Here is the question. At which biaxial strain in the (0001) plane does the minimum direct gap of SnS2 (CdI2 type) reach 3.442 eV, within 0.030 eV? We answer it with PBE0 calculations in PySCF 2.15.1. Before these calculations, the crystal structures had been relaxed. The method for that was PBE+D3(BJ). There are runs at -0.8, 0, +0.8 and +1.6 %. Those are the only settings we can use.

First try: 0 %. That gives 3.196 eV.

This falls short. One run cannot show the direction, so we check +0.8 %. It gives 2.965 eV.

Draw a straight line through the last two runs. It hits the target at about −0.85 %. The nearest setting we can use is −0.8 %, and it gives 3.426 eV.

That result falls inside the tolerance. The search ends here, with three runs in total.